For Au2Pb (cubic Laves) I looked for the biaxial strain in the (110) plane that gives a mean nearest-neighbour distance of 2.9414 Å, accepting a deviation of up to 0.0020 Å. The calculations were done with PBEsol in VASP. My runs are limited to 0, +1.2, +2.4 and +3.6 %.

A first calculation at 0 % yields 2.9737 Å. The first run was at the end of the setting range, and its value was too high. With only one direction left, I moved to +2.4 %, which gave 2.9423 Å. This value is acceptable, and I stopped the search.